**A search among crystals that contain yttrium for a chosen effective hole mass**

Here the question is which of 9 crystals that contain yttrium reaches an effective hole mass of 0.95 mₑ, give or take 0.05 mₑ. The effective hole mass is computed for one candidate at a time, with LDA in VASP.

Earlier calculations provide the band gap of all candidates, listed here.

```
candidate	structure	band gap (eV)
LaYAl2O6	P-3m1	3.58
LiY3TeSeS3	P-6	1.43
YSc3InN5	Cm	0.61
YAlO3	R-3	4.71
LaYTaNbO8	C2	3.75
LaLu2YO6	Pm	3.65
YScAlN3	Imm2	0.40
Y2ScGaN4	Pm	1.57
YBiTeO2	I4mm	0.92
```

We can use a trend from earlier results for crystals that contain yttrium: those with a larger band gap mostly show a larger effective hole mass.

Starting with YScAlN3, we obtain 0.42 mₑ.

This is too low, so we move to a crystal with a larger band gap: Y2ScGaN4, with 1.57 eV. It gives 0.92 mₑ.

This crystal meets the target within the tolerance, and no further candidates need to be checked.